Cs2PtCl6 (Fm-3m): adjusting biaxial strain in the (001) plane to reach a set minimum direct gap

The minimum direct gap of Cs2PtCl6 (Fm-3m) should come to 1.939 eV, within 0.004 eV. The biaxial strain in the (001) plane that achieves this is sought with WC in GPAW 26.7.0. Before these calculations, all structures had been relaxed with PBEsol. The available settings are -1.5, -0.75, 0, +0.75 and +1.5 %, and nothing in between can be run.

The first run, at 0 %, gives 1.978 eV.

The value exceeds the target. To find the direction, a second run is made at +0.75 %. Result: 1.981 eV.

The last step went the wrong way. Next comes -0.75 %, on the other side. It gives 1.941 eV.

Here the search ends, since the result is within the tolerance.